Finding the strain along [11-20] under uniaxial stress that gives Pb5Te4Se (R-3m) a chosen mean nearest-neighbour distance

At which strain along [11-20] under uniaxial stress does the mean nearest-neighbour distance of Pb5Te4Se (R-3m) reach 3.2274 Å, within 0.0010 Å? Calculations with MACE-MPA-0 in MACE answer this. The choice is limited to -4.5, -3, -1.5 and 0 %, since these are the only settings at which runs can be made.

The search starts at 0 %, with a result of 3.2370 Å. It is known that stretching a crystal usually moves its atoms apart. As the value obtained so far is too high, the search moves to -1.5 %, and the result there is 3.2272 Å. This is close enough to the target to fall within the tolerance, and the search finishes with two runs.